**Screening crystals of space group P4/mmm by density**

There are 14 crystals of space group P4/mmm to choose from. We want one whose density is 1.4 g/cm³, to within 0.3 g/cm³. The density is calculated for each candidate in turn, with VASP at the PBE level.

Each candidate comes with a known mean atomic mass, shown here.

| candidate | mean atomic mass (u) |
|---|---|
| SrMg6Mo | 41 |
| Hg2ICl | 141 |
| Mg3Te2O | 57 |
| Zr3SnSe | 94 |
| Ta5F2 | 135 |
| TiRu4Ge | 87 |
| ZnTlO2 | 75 |
| SrTiC | 49 |
| Li2O | 10 |
| Al6W | 49 |
| Al3As | 39 |
| B2Se | 34 |
| AlSnH4 | 25 |
| Ta2SiI2 | 129 |

In earlier results for crystals of space group P4/mmm, candidates whose mean atomic mass is higher mostly have a density that is higher. We rely on this when choosing. Candidate 1 is ZnTlO2. It gives 8.8 g/cm³. This is too high. So we pick a crystal with a lower mean atomic mass: AlSnH4, at 25 u. It gives 3.7 g/cm³. Above target. The next choice is Li2O, with a lower mean atomic mass of 10 u. Its result is 1.4 g/cm³. This crystal meets the target of 1.4 g/cm³ within the tolerance. We stop here, after three runs.